For RbCl (rock salt), the goal is a minimum direct gap of 4.90 eV, with a tolerance of 0.01 eV. The setting to vary is the pressure, and each run is a PBEsol calculation in Quantum ESPRESSO. The available runs cover 0, 0.5, 1 and 2 GPa and nothing in between.

At 2 GPa, the first calculation yields 5.20 eV. An extreme setting was tried first, and the result was too high. The settings on the far side of it do not exist, so the search turns to 0.5 GPa. This run gives 4.99 eV. The last two results, joined by a straight line, suggest about -0.14 GPa. At 0 GPa, the nearest setting on offer, the value is 4.90 eV. The value meets the target of 4.90 eV within the tolerance. The search is complete after three runs.